The question is at which pressure the volume per atom of Cu2HgSiSe4 (I-4) reaches 21.9 Å³, within 0.1 Å³. Calculations with PBE+D3 in SIESTA 5.4.2 answer it. Runs are available only at 0, 1, 2 and 4 GPa.

The search starts at 0 GPa. The result is 23.1 Å³. So far the result is too high. Because pressure lowers the volume per atom, the search moved to 1 GPa. That run gave 22.8 Å³. A straight line through the last two results meets the target near 4.0 GPa. The run at 4 GPa gives 21.9 Å³. This is within the tolerance of the target, so the search stops.